# Tuning the biaxial strain in the (001) plane to reach a chosen density in BaSr2Sn3O9 (P4/mmm)

Here is the question. At which biaxial strain in the (001) plane does the density of BaSr2Sn3O9 (P4/mmm) reach 6.58 g/cm³, within 0.02 g/cm³? We answer it with PET-OMAD-S+D3(BJ) calculations in UPET. The catch is that runs exist for -1.6, -0.8, 0, +0.8 and +1.6 % and for nothing in between.

We start at 0 %. The result is 6.75 g/cm³. The value came out too high. What we know is that stretching a crystal usually lowers its density. So +0.8 % is the sensible next step. It gives 6.67 g/cm³.

Draw a straight line through the last two runs. It hits the target at about +1.70 %. The nearest setting we can use is +1.6 %, and it gives 6.59 g/cm³. This meets the target 6.58 g/cm³ within the tolerance. No more runs are needed.

This table puts every run from the text in one place. It keeps the order in which they ran.

```json
[
  {"strain (%)": 0, "density (g/cm³)": 6.75},
  {"strain (%)": 0.8, "density (g/cm³)": 6.67},
  {"strain (%)": 1.6, "density (g/cm³)": 6.59}
]
```